The aim is to identify, among 13 crystals that contain magnesium, one whose volume per atom equals 18.1 Å³ within 0.4 Å³. Each candidate is calculated separately in MACE using MACE-MPA-0+D3(BJ).

The mean atomic mass of each candidate is already known and is listed below.

| candidate | structure | mean atomic mass (u) |
|---|---|---|
| Mg5Zn2O7 | C2/m | 26 |
| Mg3ZnO4 | C2/m | 25 |
| MgZn2S3 | P3m1 | 42 |
| MgSn5O6 | Pm | 59 |
| Mg4Se3S | Pm-3m | 46 |
| MgZn2O3 | P3m1 | 34 |
| MgSiN2 | R-3m | 20 |
| MgAl2O4 | spinel | 20 |
| MgGeN2 | R3m | 31 |
| Mg3Zn2Hg3S8 | C2/m | 66 |
| Mg2ZnCdO4 | P3m1 | 36 |
| MgZnGeSnO6 | R3 | 38 |
| MgZnO2 | R3m | 30 |

In earlier results for crystals that contain magnesium, those with a higher mean atomic mass have, for the most part, a larger volume per atom. The selection of candidates takes this into account.

1. The search begins with MgZnGeSnO6, for which the calculated volume per atom is 10.8 Å³.
2. With the value too low, MgSn5O6 is chosen next for its higher mean atomic mass of 59 u. The calculation returns 18.0 Å³.

This is close enough to the target of 18.1 Å³, and the search concludes with this crystal after two runs.